### Searching crystals with the rock-salt structure for a target elastic constant C12

This section describes a search over 11 crystals with the rock-salt structure. The target is an elastic constant C12 of 26.8 GPa, with a tolerance of 5.0 GPa, and each elastic constant C12 is computed with WC in Quantum ESPRESSO 7.5, one candidate at a time. The table below gives the volume per atom for each candidate, taken from earlier calculations.

| candidate | volume per atom (Å³) |
|---|---|
| CsCl | 41.32 |
| KCl | 30.76 |
| GeSe | 21.59 |
| LaS | 24.56 |
| GaN | 9.47 |
| PbSe | 28.40 |
| YSb | 28.66 |
| VSe | 17.75 |
| InAs | 22.66 |
| TiN | 9.34 |
| YN | 14.37 |

In crystals with the rock-salt structure, as earlier results show, the elastic constant C12 mostly decreases as the volume per atom becomes larger. This served as our guide in the search. For KCl, the first candidate, the calculated elastic constant C12 is 5.8 GPa. To bring the value up, we take PbSe, which has a smaller volume per atom (28.40 Å³). This gives 12.0 GPa. A linear estimate from the last two results gives a volume per atom of about 22.77 Å³. The closest remaining candidate is InAs, at 22.66 Å³. It gives 32.9 GPa. A straight-line estimate through the latest two results gives a volume per atom of about 24.34 Å³. Of the candidates not yet calculated, LaS lies nearest, at 24.56 Å³, and yields 25.3 GPa. This is the crystal we were looking for, so the search ends here.